## Search over pressure for a given density of CuPt (R-3m)

The aim is to find the pressure at which the density of CuPt (R-3m) reaches 15.478 g/cm³, to within 0.020 g/cm³. This is answered with MACE-MPA-0 calculations in MACE. Calculations can be run only at the following settings: 0, 1.5, 3 and 6 GPa.

At 0 GPa, the starting point, the result is 15.350 g/cm³.

The value so far is too low. Since pressure raises the density, the next setting lies on the side this indicates, and 3 GPa gives 15.576 g/cm³.

Fitting a straight line to the last two results puts the target at roughly 1.7 GPa. The closest setting that can be used is 1.5 GPa, and it gives 15.465 g/cm³.

With this the target of 15.478 g/cm³ is met to within tolerance, and no further runs are needed.